At which share of Al replaced by In does the lattice parameter a of Al2Ga2Sb3As (R3m) reach 4.3688 Å, within 0.0070 Å? This is determined by calculations with PBEsol in the unnamed plane-wave code. No settings other than 0, 16.7, 66.7, 83.3 and 100 % were considered in the calculations.

The search is started at 0 %, where 4.2534 Å is obtained. A value that was too low was obtained in the first run, which used one of the two extreme settings. The remaining candidates all lay on one side, and 16.7 % was taken next. The result was 4.2761 Å. A linear estimate through the last two results gives about 85 %. The closest available setting, 83.3 %, is used next and yields 4.3668 Å. The deviation from the target is within the tolerance. The search was therefore closed.

All runs described above are listed in the table below, in the order in which they were carried out.

```
share replaced (%),a (Å)
0,4.2534
16.7,4.2761
83.3,4.3668
```